## Density of CdPbS2 (I4/mcm) as a function of pressure

This record follows a search for the pressure that brings the density of CdPbS2 (I4/mcm) to 7.241 g/cm³, within 0.030 g/cm³. All runs used PBE in the unnamed plane-wave code. Calculations are available only at the following settings: 0, 1.5, 3, 4.5 and 6 GPa.

We start at 1.5 GPa, which gives 7.056 g/cm³. At this point the result is too low. It is known that pressure raises the density. The search therefore continues with 4.5 GPa, and the value becomes 7.390 g/cm³. A straight line through the last two runs reaches the target at about 3.2 GPa. The nearest setting available is 3 GPa, which gives 7.230 g/cm³. This is within the tolerance, so the search stops here.

The runs described so far are summarised below, in the order in which they were made.

| pressure (GPa) | density (g/cm³) |
|---|---|
| 1.5 | 7.056 |
| 4.5 | 7.390 |
| 3 | 7.230 |